Which of 10 crystals of three elements has a maximum zone-centre phonon frequency without LO shift of 271.2 cm⁻¹, within 20.0 cm⁻¹? The maximum zone-centre phonon frequency without LO shift is calculated with PET-OMat-S in UPET, one candidate at a time. The volume per atom of each candidate, taken from earlier calculations, is listed below.

```
candidate	volume per atom (Å³)
NaAuBr2 (R-3m)	26.16
ZnCd3S4 (P-43m)	24.54
Cu4Te3Se (P-6m2)	19.89
Mg3PCl3 (Pm-3m)	20.56
InAlN2 (R-3m)	10.69
TaWAs2 (Pmm2)	17.00
Ba4GeBr4 (P-43m)	48.66
SiSnC (C2/m)	17.43
Mg3Te2Se (C222)	28.12
Li2TiAl (Heusler)	14.88
```

For crystals of three elements, a larger volume per atom has mostly been found together with a lower maximum zone-centre phonon frequency without LO shift in earlier results. The next candidate was selected on this basis. The search begins with InAlN2, which gives 583.7 cm⁻¹. To bring the value down, ZnCd3S4 is calculated (volume per atom 24.54 Å³, larger): 281.8 cm⁻¹. This crystal is the one sought, and the search ends here.